I look for the biaxial strain in the (0001) plane at which the band gap of GaP (wurtzite) comes to 0.869 eV, within 0.030 eV, using PBEsol in Elk. All structures come from an earlier relaxation with PBE. I could only run the calculations at 0, +1, +2 and +3 %.

The first run, at +1 %, gives 1.036 eV. Too high so far. Since a single run does not fix the direction, I run at +3 % as well and get 0.677 eV.

A linear estimate from the last two runs puts the target near +1.9 %, so I run at +2 %, the closest available setting. It gives 0.878 eV. This result is within the tolerance, which ends the search after three runs.